### Searching among crystals of space group Pmc2_1 for a given transverse speed of sound

Here the question is which crystal among 11 crystals of space group Pmc2_1 reaches a transverse speed of sound of 2.21 km/s, within 0.06 km/s. We calculate the transverse speed of sound candidate by candidate with PET-OMAD-S in UPET 0.3.1. We can use the mean atomic mass, which is already known for all candidates, and which the table below lists.

| candidate | mean atomic mass (u) |
|---|---|
| VPt2Si3 | 88 |
| Pt4Si3Ge | 117 |
| NbWO5 | 51 |
| ZrPtSi2 | 86 |
| SiGeSn2N4 | 49 |
| PdPtSi2 | 89 |
| PdRuGe2 | 88 |
| Nb2SiC | 56 |
| InAlN2 | 42 |
| TiPdSi2 | 53 |
| Nb3BC | 60 |

Since earlier results for crystals of space group Pmc2_1 show that those with a higher mean atomic mass mostly have a lower transverse speed of sound, we let the mean atomic mass guide our choice.

The calculation for Nb3BC, our first candidate, yields 4.31 km/s.

The result lies above the target. Following the rule of thumb, we pick a crystal whose mean atomic mass is higher, namely Pt4Si3Ge (117 u), and obtain 2.17 km/s.

This matches the target of 2.21 km/s, so the search stops after two runs.